Sought: a crystal among 14 films that contain gallium whose band gap is 1.650 eV, within 0.070 eV. The band gap is obtained with PBEsol in the unnamed plane-wave code, for one candidate at a time.

Values of the mean nearest-neighbour distance from earlier calculations are given below for all candidates.

| candidate | crystal structure | film | mean nearest-neighbour distance (Å) |
|---|---|---|---|
| Al2Ga3SbP4(11-20) | R3m | 7.9 Å | 2.3659 |
| GaN(110) | zinc blende | 6.4 Å | 1.8855 |
| Al3Ga2SbAs4(11-20) | R3m | 4.1 Å | 2.4200 |
| GaPO4(110) | C222_1 | 5.0 Å | 1.5959 |
| Ga4Ru3(001) | C2/m | 9.6 Å | 2.4696 |
| Ga3In2Sb5(11-20) | R3m | 8.9 Å | 2.6894 |
| ZnGa2Ni(10-10) | P-3m1 | 6.7 Å | 2.3477 |
| GaAlSb2(110) | I-42d | 17.4 Å | 2.6447 |
| Ga3Bi2P(100) | Imm2 | 6.4 Å | 2.4841 |
| Zn5Ga5Cu3Au2Ir5(100) | – | 10 Å, Au at the surface | 2.5685 |
| AlGaBi2(11-20) | P3m1 | 8.9 Å | 2.7216 |
| GaInSb2(100) | Pmn2_1 | 8.9 Å | 2.6858 |
| GaIn(110) | CsCl type | 12.5 Å | 3.0308 |
| AlGaInP3(110) | C222_1 | 15.9 Å | 2.3736 |

In the earlier results for films that contain gallium, the band gap was mostly smaller for crystals whose mean nearest-neighbour distance is larger. This trend guided the order in which candidates were examined.

The calculation for the first candidate, GaInSb2(100), yields 0.628 eV.

Since the value is too low, a candidate with a smaller mean nearest-neighbour distance is chosen. AlGaInP3(110) (2.3736 Å) gives 0.701 eV.

The last value lies below the target. Moving to a smaller mean nearest-neighbour distance, GaN(110) (1.8855 Å) is calculated, and 1.648 eV is obtained.

The target of 1.650 eV is matched within the tolerance by this crystal, and the search was closed after three runs.